**Finding the biaxial strain in the (100) plane that gives BPO4 (I-4) the wanted minimum optical phonon frequency**

The question is at which biaxial strain in the (100) plane the minimum optical phonon frequency of BPO4 (I-4) reaches 198.7 cm⁻¹, within 2.0 cm⁻¹. I answer it with PBEsol calculations in Quantum ESPRESSO. I can run the calculation at -1.5, 0, +1.5 and +3 % and at no other setting.

A first calculation at 0 % yields 225.3 cm⁻¹.

The result lies above the target. To see which way the value moves, I made a second run at −1.5 %. It comes out at 232.6 cm⁻¹.

That step went the wrong way, so I switched to +3 % on the other side. It gives 198.8 cm⁻¹.

That is within tolerance, so I stopped there.